At which strain along [001] under uniaxial stress does the volume per atom of NbCu3S4 (P-43m) come to 19.805 Å³, within 0.020 Å³? We answer this with PBEsol calculations in VASP 6.6.1. Calculations are available only at -1, 0, +1 and +2 %.

Starting at 0 %, we obtain 19.951 Å³. It is known that stretching a crystal usually gives it more volume. As the result was too high, the search moved to -1 % and obtained 19.800 Å³. With this, the search for 19.805 Å³ is complete after two runs. Exactly 19.805 Å³ would follow at about -0.97 %, by interpolation between the runs.